The task is to find a crystal with a defect formation energy of 2.58 eV, within 0.10 eV, among 11 indium vacancies. The defect formation energy of each candidate is computed separately with PBE in VASP. For each candidate, the outward shift of the neighbours from earlier calculations is:

```
candidate     crystal structure                                                defect  mean outward shift of neighbours (Å)
GaIn3Sb2As2               P-4m2           In vacancy (next to 4 As), cell of 31 atoms                                 -0.30
Al3GaIn2N6                 P3m1            In vacancy (site 2 of 2), cell of 35 atoms                                  0.04
AlGaIn2O6                    R3            In vacancy (site 1 of 2), cell of 39 atoms                                  0.14
In6Sb5As                  P-4m2            In vacancy (site 1 of 3), cell of 23 atoms                                 -0.27
Sc3In2N5                   R-3m                          In vacancy, cell of 29 atoms                                  0.12
Al2In3Sb2As3                R3m  In vacancy (next to 3 As and 1 Sb), cell of 29 atoms                                 -0.33
Ga2In2As3P                  R3m   In vacancy (next to 3 As and 1 P), cell of 31 atoms                                 -0.27
In2Au                    P4/nmm  In vacancy (next to 5 Au and 8 In), cell of 23 atoms                                 -0.12
Nb6InSn                    Pm-3                          In vacancy, cell of 31 atoms                                 -0.06
AlGaInN3                   Pmm2            In vacancy (site 2 of 2), cell of 23 atoms                                  0.23
In2SbP                     P3m1   In vacancy (next to 3 P and 1 Sb), cell of 35 atoms                                 -0.20
```

Earlier results for indium vacancies show that those with a larger outward shift of the neighbours mostly have a higher defect formation energy. This guides the choice of the next candidate. Start with the In vacancy in GaIn3Sb2As2. The result is 2.81 eV. The value exceeds the target, so the choice moves to a smaller outward shift of the neighbours. The In vacancy in Al2In3Sb2As3 (-0.33 Å) gives 2.58 eV. The search therefore ends with this crystal.